# Picking from crystals that contain zirconium by bulk modulus

10 crystals that contain zirconium. Looking for a bulk modulus of 152.9 GPa (within 5.0 GPa). One calculation per candidate, PET-OMat-S in UPET 0.3.1.

Formation energy of the candidates, from earlier calculations:

```json
[
  {"candidate": "Zr5C2N3", "structure": "R-3m", "formation energy (eV/atom)": -1.498},
  {"candidate": "ZrTi3NbN5", "structure": "I4mm", "formation energy (eV/atom)": -1.580},
  {"candidate": "ZrNbCN", "structure": "I4_1md", "formation energy (eV/atom)": -1.093},
  {"candidate": "ZrTiC2", "structure": "P6_3mc", "formation energy (eV/atom)": -0.358},
  {"candidate": "Zr2ZnPd", "structure": "P4/mmm", "formation energy (eV/atom)": -0.434},
  {"candidate": "ZrWMoC2", "structure": "R3m", "formation energy (eV/atom)": -0.237},
  {"candidate": "ZrNbSiGe", "structure": "R3m", "formation energy (eV/atom)": -0.470},
  {"candidate": "Zr2HfNbW4Si8", "structure": "Pm", "formation energy (eV/atom)": -0.373},
  {"candidate": "ZrHfCrN3", "structure": "I4mm", "formation energy (eV/atom)": -1.342},
  {"candidate": "Zr4Nb2C3N3", "structure": "P-3m1", "formation energy (eV/atom)": -1.211}
]
```

For crystals that contain zirconium, a higher formation energy mostly goes with a lower bulk modulus. That is from earlier results. We use it to pick the next candidate.

Zr4Nb2C3N3 first. Result: 246.2 GPa.

Too high. Next comes ZrTiC2, whose formation energy is higher at -0.358 eV/atom. Its result is 149.4 GPa.

This is the crystal we were looking for. The search ends.